# Search among crystals with the wurtzite structure for a target lattice parameter c

The question was which of 9 crystals with the wurtzite structure has a lattice parameter c of 6.62 Å, within 0.09 Å. We calculated the lattice parameter c for one candidate at a time with SCAN in VASP 6.6.1. The table below gives the known mean atomic mass of each candidate.

| candidate | mean atomic mass (u) |
|---|---|
| GaP | 50.35 |
| GaSb | 95.74 |
| BeTe | 68.31 |
| ZnTe | 96.49 |
| MgTe | 75.95 |
| AlN | 20.49 |
| BN | 12.41 |
| ZnO | 40.69 |
| CdSe | 95.69 |

The choice followed earlier results for crystals with the wurtzite structure, in which a higher mean atomic mass was mostly accompanied by a larger lattice parameter c.

1. For GaP, the first candidate, the result was 6.34 Å.
2. Too low. The next candidate, BeTe, had a higher mean atomic mass of 68.31 u and came out at 6.57 Å.

This was the crystal we were looking for, so the search ended after two runs.